## Picking a crystal from crystals of space group I-4m2 by its minimum optical phonon frequency

I looked for a crystal among 8 crystals of space group I-4m2 with a minimum optical phonon frequency of 52 cm⁻¹, give or take 4 cm⁻¹. Each candidate was calculated in turn with PET-OMat-S in UPET.

The table below gives the bulk modulus of each candidate, taken from earlier calculations.

| candidate | bulk modulus (GPa) |
|---|---|
| MgCd4O5 | 94.89 |
| TiSi2C3 | 183.86 |
| Mn2HgTe3 | 32.30 |
| Ga2InAsP2 | 64.39 |
| CaFeCoBi2 | 56.28 |
| Si5C | 108.57 |
| NbCoNiSi2 | 192.73 |
| YScIn2N4 | 160.35 |

I chose the next candidate using a trend from earlier results for crystals of space group I-4m2: where the bulk modulus is higher, the minimum optical phonon frequency is mostly higher as well.

First candidate: NbCoNiSi2, with 156 cm⁻¹.

That is too high, so next is a crystal with a lower bulk modulus: Si5C, with 108.57 GPa. It gives 137 cm⁻¹.

Since the result is above the target, I picked Mn2HgTe3, with a lower bulk modulus of 32.30 GPa. Its result is 29 cm⁻¹.

Drawing a straight line through the last two results points to a bulk modulus near 48.54 GPa. I ran CaFeCoBi2, with 56.28 GPa, and got 56 cm⁻¹.

This crystal fits the target within the tolerance, and I stopped the search after four runs.